The target is a volume per atom of 8.78 Å³ for AlGa2B2N5 (Imm2). A deviation of up to 0.03 Å³ is acceptable. We change the biaxial strain in the (001) plane and calculate with rVV10 in the unnamed plane-wave code. Keep in mind that only a few settings are available. They are -3.6, -2.4, -1.2 and 0 %.

First we try 0 %. We obtain 9.11 Å³.
The current value is too high. Here the physics helps, since stretching a crystal usually gives it more volume. The next setting is therefore −1.2 %. It gives 8.97 Å³.
A linear estimate from the last two runs points to about −2.8 %. We cannot use that exact value. The closest setting is −2.4 %, and it gives 8.83 Å³.
We are getting closer. To reach the target, we go further, to −3.6 %. This yields 8.68 Å³.
The settings −3.6 % and −2.4 % are neighbours. The target of 8.78 Å³ lies between their results. Neither result is within the tolerance, though. The closer one is −2.4 %, with 8.83 Å³. A straight line between the two results reaches the target at about −2.8 %.